# Finding the biaxial strain in the (0001) plane that gives CdSe (wurtzite) a chosen minimum direct gap

This part searches for a value of the biaxial strain in the (0001) plane that brings the minimum direct gap of CdSe (wurtzite) to 1.438 eV. Results within 0.005 eV count as a match. The method is HSE06@PBE, and the program is GPAW. Before these calculations, all structures were relaxed with PBEsol. We were limited to runs at -3, -2, -1 and 0 %.

The search begins at -2 %. Here the result is 1.406 eV. The first result is too low. It is not yet clear which way to go. To find out, a run at -3 % follows. It gives 1.361 eV. A linear estimate from the last two runs puts the target near -1.3 %. The closest setting I can use is -1 %. The result there is 1.435 eV. The result matches 1.438 eV within the tolerance. So the search stops after three runs.